### Pressure that gives CaHf2PbO6 (P4/mmm) the wanted lattice parameter a

For CaHf2PbO6 (P4/mmm), the lattice parameter a depends on the pressure. This search finds the pressure that gives a lattice parameter a of 5.789 Å, within 0.003 Å. The calculations are done with PET-MAD-S 1.6 in UPET. The available settings are limited to 0, 1.5, 3 and 6 GPa.

The search starts at 0 GPa. The result is 5.803 Å. The value so far is too high. Since pressure usually shortens the lattice parameters, the next setting is taken from the side this points to. That setting is 1.5 GPa. It gives 5.788 Å. The result matches the target of 5.789 Å within the tolerance. No further runs are needed. Interpolation gives about 1.40 GPa as the setting for exactly 5.789 Å.